Which of the crystals that contain tin has the estimated Vickers hardness we want

We're looking among 10 crystals that contain tin for one with an estimated Vickers hardness of 3.62 GPa, to within 0.40 GPa. We work through them one by one, using PET-MAD-S 1.6 in UPET. From earlier calculations we already know the bulk modulus for every candidate. The table lists them.

| candidate | bulk modulus (GPa) |
|---|---|
| GeSn (Pmma) | 49 |
| Si5Ge6Sn3 (R3m) | 64 |
| Si2GeSn5 (I-42m) | 50 |
| GeSn4C3 (P-43m) | 100 |
| Si9GeSn2 (Fmm2) | 71 |
| Si22SnC (Amm2) | 89 |
| Si3Ge5Sn4 (Cm) | 58 |
| Si3Ge2SnN8 (Pm) | 173 |
| SiGeSnN4 (Pm) | 149 |
| Si2GeSnC2 (I-4m2) | 130 |

In crystals that contain tin, the trend from earlier results is that the estimated Vickers hardness is mostly higher where the bulk modulus is higher. We'll let that guide the choice.

We begin with Si3Ge2SnN8 and get an estimated Vickers hardness of 13.09 GPa. Since the result is above the target, we pick Si3Ge5Sn4 with its lower bulk modulus of 58 GPa. That gives 4.76 GPa. Too high. Next is GeSn, whose bulk modulus is lower at 49 GPa, and it gives 3.80 GPa. That's on target: GeSn gives 3.80 GPa, and it took three runs in total.